Among 12 crystals that contain manganese, we seek one whose volume per atom is 9.55 Å³ within 0.70 Å³, calculating candidates one by one with r2SCAN in the unnamed plane-wave code. The table gives the known mean atomic mass of every candidate.

```
candidate       structure  mean atomic mass (u)
Mn2PdPt              Pmmm                102.84
MnZn4Se5              R3m                 71.13
MnFe3               P-6m2                 55.62
MnO2               rutile                 28.98
Mn4Al4Co3NiSi4      P-43m                 42.22
MnInAsSe              R3m                 80.91
Li4MnFe3As4O16         Pm                 28.78
LaMnSbO            P4/nmm                 82.90
Mn2Al2CoNiSi2       P-4m2                 42.20
MnCuAgSiTe4           I-4                 95.60
Eu2MnCrSb4           Imm2                112.24
MnFe2Ni6Pt3          Pmm2                 92.00
```

Among crystals that contain manganese, a higher mean atomic mass mostly goes with a larger volume per atom, according to earlier results. The search uses this trend to pick the next candidate.

The first candidate is Eu2MnCrSb4, with a volume per atom of 26.39 Å³. The value is too high, which points to a lower mean atomic mass. The next candidate, Mn4Al4Co3NiSi4 at 42.22 u, gives 10.93 Å³. The last two results, taken along a straight line, suggest a mean atomic mass of roughly 35.97 u. Among the candidates left, Mn2Al2CoNiSi2 with 42.20 u is the closest match and gives 10.96 Å³. The step to Mn2Al2CoNiSi2 led away from the target, against the rule of thumb, so the mean atomic mass cannot be the whole story. The search carries on. The next candidate, MnO2, has a lower mean atomic mass of 28.98 u, chosen because the last result was too high. Its result is 9.16 Å³. This is the crystal sought, and the search ends.